This section searches 10 crystals of three elements for an effective electron mass of 0.74 mₑ within 0.02 mₑ. Each candidate is calculated in turn with BLYP in VASP. The calculations start from crystal structures relaxed with PBEsol. Previous calculations already determine the band gap for every candidate, which the table summarises.

\begin{tabular}{lr}
\hline
candidate & band gap (eV) \\
\hline
Cs2SiF6 (Fm-3m) & 7.37 \\
Cs2GeF6 (Fm-3m) & 6.40 \\
Si3GeO8 (P3m1) & 4.78 \\
Li5BrCl4 (R-3m) & 5.43 \\
AlIn3O6 (R3) & 1.98 \\
MgCdO2 (P-4m2) & 1.24 \\
Al5Ga2As7 (C2) & 1.48 \\
Si3CO8 (P3m1) & 5.11 \\
ZrSi3O8 (P3m1) & 4.56 \\
Cs2SnF6 (Fm-3m) & 5.83 \\
\hline
\end{tabular}

Among crystals of three elements, a larger band gap mostly goes with a larger effective electron mass, according to earlier results. The search uses this to pick the next candidate.

1. The first candidate is MgCdO2, and its effective electron mass comes out as 0.24 mₑ.
2. To bring the result up, we take a crystal with a larger band gap, namely Cs2SnF6 at 5.83 eV. Its result is 0.73 mₑ.

The result matches the target within the tolerance, which identifies this crystal as the one sought.